The question: at which biaxial strain in its plane does the maximum zone-centre phonon frequency without LO shift of WMoSe2S2 (single layer) reach 419.12 cm⁻¹, within 0.80 cm⁻¹? We answer it with PBE calculations in the unnamed plane-wave code. Runs are possible only at 0, +0.8, +1.6 and +3.2 %.

At 0 %, the first run gives 420.72 cm⁻¹.

The first run used the setting at one end of the range, and its value came out too high. Only settings on one side remain, so +1.6 % is next. It gives 412.62 cm⁻¹.

The runs at 0 % and +1.6 % lie on opposite sides of the target. A setting between them, +0.8 %, gives 416.73 cm⁻¹.

Result: no setting works. 0 % and +0.8 % sit next to each other and bracket 419.12 cm⁻¹. Neither is close enough. The nearest is 0 % at 420.72 cm⁻¹. Interpolating linearly between them gives about +0.32 %.